This search goes through 15 crystals of space group Imm2 to find one with a band gap of 1.165 eV within 0.080 eV. The calculations use PW91 in GPAW 26.7.0, one crystal at a time. Before these calculations, all structures were relaxed with PBEsol.

Known values of the mean atomic mass for the candidates are collected in this table.

\begin{tabular}{lr}
\hline
candidate & mean atomic mass (u) \\
\hline
GaIn2SbAs2 & 95.16 \\
AlGaInSb3 & 96.13 \\
HfSiGeSnO8 & 43.83 \\
SiGe2SnO8 & 35.00 \\
SiGeSnCO8 & 29.95 \\
AlGaInP3 & 50.74 \\
Sc2GeTe3Se & 89.19 \\
Si3Ge2Sn & 58.04 \\
GaIn2Bi3 & 154.38 \\
In3As2P & 87.55 \\
Nb2AsP & 72.93 \\
GaIn2As2N & 77.20 \\
ZnCd2SeS2 & 72.22 \\
ZrAl2PbO6 & 44.84 \\
AlIn2N3 & 49.77 \\
\hline
\end{tabular}

For crystals of space group Imm2, previous results indicate that the band gap is mostly smaller where the mean atomic mass is higher. This trend is used to choose candidates.

1. The first candidate is AlGaInP3, and its band gap comes out as 1.512 eV.
2. This is too high, so a crystal with a higher mean atomic mass is next: ZnCd2SeS2, whose mean atomic mass is 72.22 u. It gives 1.147 eV.

It matches the target of 1.165 eV within the tolerance, and the search stops after two runs.